## Searching films that contain antimony for a target minimum direct gap

Target: a minimum direct gap of 1.6 eV, within 0.1 eV. The candidates are 9 films that contain antimony. Their minimum direct gap is calculated one by one with r2SCAN in VASP. Each candidate already has a calculated mean nearest-neighbour distance. The values are as follows.

```
candidate          crystal structure    film  mean nearest-neighbour distance (Å)
GaInSb2(11-20)                   R3m   4.5 Å                                2.664
Ga2InSbAs2(11-20)               P3m1   4.3 Å                                2.479
Al3Sb2As(010)                   Imm2   6.4 Å                                2.542
Al4SbAsP2(11-20)                 R3m   4.1 Å                                2.345
CdSb2(100)                    Pna2_1  11.3 Å                                2.806
RhSbS(001)                     P2_13   6.0 Å                                2.382
Ge2BiSbTe5(010)                   Cm   9.1 Å                                2.784
CaMg2Sb2(10-11)                P-3m1  17.7 Å                                2.887
BSb(110)                 zinc blende   3.7 Å                                2.194
```

Among films that contain antimony, a larger mean nearest-neighbour distance mostly goes with a smaller minimum direct gap. Earlier results show this. The choice of candidate follows from it.

1. A first calculation for CdSb2(100) gives 1.2 eV.
2. That is too low. The next candidate has a smaller mean nearest-neighbour distance. It is GaInSb2(11-20), with a mean nearest-neighbour distance of 2.664 Å. It gives 1.6 eV.

This is the crystal sought. The search is complete.